### Finding the strain along [001] under uniaxial stress that gave ZnCdSe2 (P-4m2) a set minimum direct gap

Calculations with GLLB-SC in GPAW were used to find the strain along [001] under uniaxial stress that brought the minimum direct gap of ZnCdSe2 (P-4m2) to 1.753 eV, within 0.004 eV. The crystal structures had been relaxed with PBEsol before these calculations. Settings available for the runs: -3, -2, -1 and 0 %. Nothing in between could be run.

First run at 0 %: 1.724 eV.
The result of the first run, made at an end of the range of settings, was too low. That left only the settings on one side. -1 % was tried next and gave 1.754 eV.
That met the target within the tolerance. The search was closed after two runs.